Share of Cd replaced by Zn as a handle on the maximum zone-centre vibration frequency of CdHgTeS (R3m)

We look for the share of Cd replaced by Zn at which CdHgTeS (R3m) has a maximum zone-centre vibration frequency of 283 cm⁻¹, within 2 cm⁻¹, using r2SCAN in the unnamed plane-wave code. Keep in mind that runs can be done only at 0, 33.3, 66.7 and 100 %.

Our first run is at 100 %. It yields 297 cm⁻¹. Starting from an extreme setting gave a value that is too high. That leaves settings on one side only, and the next run, with 33.3 %, gives 284 cm⁻¹. At 33.3 %, the result of 284 cm⁻¹ meets the target of 283 cm⁻¹, after two runs.